## A crystal with the wanted maximum zone-centre phonon frequency without LO shift among crystals with the fluorite structure

Which of the 14 crystals with the fluorite structure has a maximum zone-centre phonon frequency without LO shift of 131.29 cm⁻¹, give or take 20.00 cm⁻¹? I checked one candidate at a time with PET-OMat-S calculations in UPET 0.3.1. I have listed the volume per atom for every candidate below, as known from earlier calculations.

```
candidate,volume per atom (Å³)
SrF2,16.82
AlMo2,17.65
AgSn2,26.12
CuRu2,14.98
NbH2,8.00
IrSn2,22.18
TiAl2,19.90
NiPt2,15.85
TiO2,9.43
TaAl2,20.60
PbF2,17.95
BaH2,21.33
SnO2,11.38
NiSi2,13.34
```

The guide here was a trend from earlier results for crystals with the fluorite structure, in which a larger volume per atom mostly comes with a lower maximum zone-centre phonon frequency without LO shift.

Starting with SnO2, I got a maximum zone-centre phonon frequency without LO shift of 504.08 cm⁻¹.

The value was above the target. Going to a larger volume per atom meant AlMo2, at 17.65 Å³, which gave 381.58 cm⁻¹.

Too high, so I picked IrSn2, whose volume per atom of 22.18 Å³ is larger. Its result was 139.34 cm⁻¹.

That puts it within the tolerance, so I stopped the search with this crystal.